Take ZrN (rock salt). We change its biaxial strain in the (001) plane until the density is 6.878 g/cm³, within 0.020 g/cm³. The calculations are PBE, done in VASP. The catch is that runs exist for 0, +1, +2 and +3 % and for nothing in between.

The search begins at 0 %, which gives 7.199 g/cm³. Right now we are too high. From physics, stretching a crystal usually lowers its density. So the next run should use +2 %. That run gives 6.973 g/cm³.

The last two runs define a straight line. That line reaches the target around +2.8 %. So we go to +3 %, which gives 6.866 g/cm³. This is close enough to 6.878 g/cm³. We are done, after three runs.